The Young's modulus of crystals of three elements: a search for a target value

We have 10 crystals of three elements. We want one with a Young's modulus of 83 GPa, give or take 9 GPa. Each candidate is calculated in turn, using PET-OMAD-S in UPET 0.3.1.

From earlier calculations, we have the following values of mean nearest-neighbour distance.

```
candidate	mean nearest-neighbour distance (Å)
WMo3N4 (C2/m)	2.1518
Mg6BiAs3 (Cm)	2.6728
CuPN2 (I-42d)	1.7586
KLiTe (P6_3/mmc)	3.0185
Cd8Se5S3 (P2/m)	2.7524
Zn5CdTe6 (P3m1)	2.6463
AlIn3N4 (P3m1)	2.0519
ZrHfV4 (Cm)	2.6471
Ca4CCl4 (I4/mmm)	2.6914
Zr3Si3N8 (P-6)	1.8332
```

Here a rule from crystals of three elements helps. As the mean nearest-neighbour distance goes up, the Young's modulus mostly goes down in these crystals. We choose accordingly. We begin with CuPN2. Its calculated Young's modulus is 253 GPa. Above the target, so the next candidate should have a larger mean nearest-neighbour distance. WMo3N4, at 2.1518 Å, gives 504 GPa. The result for WMo3N4 moved away from the target. This goes against the rule of thumb. So the mean nearest-neighbour distance is not all that counts. We carry on. Since the value exceeds the target, the next candidate should have a larger mean nearest-neighbour distance. This is KLiTe, at 3.0185 Å, which yields 31 GPa. Since the value is too low, a crystal with a smaller mean nearest-neighbour distance is chosen next. This is Cd8Se5S3, with 2.7524 Å, and it gives 84 GPa. We have found the crystal we were looking for. The search is over.